### Target lattice parameter c of ZrHfO4 (P4/mmm): determination of the required pressure

For ZrHfO4 (P4/mmm), the pressure giving a lattice parameter c of 5.0668 Å within 0.0020 Å is located with PET-MAD-S 1.6 calculations in UPET. Only 0, 2, 4 and 8 GPa are supported as settings for new runs.

A first run is made at 4 GPa, giving 5.0406 Å. It is known that pressure usually shortens the lattice parameters. With the current value too low, 2 GPa was therefore chosen next, and 5.0531 Å was obtained. The linear estimate based on the last two runs is -0.2 GPa. Taking the nearest available setting, 0 GPa, yields 5.0660 Å. Since the target is reached within the tolerance, the search is complete.

The runs are summarised in the following table, in order of execution.

```
pressure (GPa)	c (Å)
4	5.0406
2	5.0531
0	5.0660
```